The question was at which biaxial strain in the (0001) plane the volume per atom of ZnSiO3 (R32) reached 8.89 Å³, within 0.01 Å³. It was answered with rigid-ion Morse calculations in LAMMPS 22 Jul 2025. Runs were available for -1.5, -1, -0.5 and 0 %, and only for these.

The first run, at 0 %, gave 8.95 Å³.

It is known that stretching a crystal usually gives it more volume. With the value too high, -0.5 % was chosen next and gave 8.89 Å³. The result lay within the tolerance of the target, so no further runs were made.